Using PBEsol in GPAW 26.7.0, we look for the pressure at which TiSnPb2O6 (P4mm) has a lattice parameter c of 8.06 Å, give or take 0.01 Å. The workflow supports runs at 0, 3, 6 and 12 GPa and at no other settings.

We start at 0 GPa, which gives 8.16 Å.

The value so far is too high. Since pressure usually shortens the lattice parameters, the next setting to try is 3 GPa, which gave 8.06 Å. That is within the tolerance, so the search stops here.